We want to find the biaxial strain in the (001) plane at which SiC (rock salt) has a density of 3.89 g/cm³, within 0.01 g/cm³. The runs are done with PET-OMat-S in UPET. Keep in mind that calculations are available only at 0, +1, +2 and +3 %, so the answer has to be one of these settings.

At 0 %, the first calculation yields 3.98 g/cm³. So far the result is too high. Recall that stretching a crystal usually lowers its density. Following that, we try +2 % next and obtain 3.89 g/cm³. That is close enough to the target of 3.89 g/cm³, and the search ends after two runs.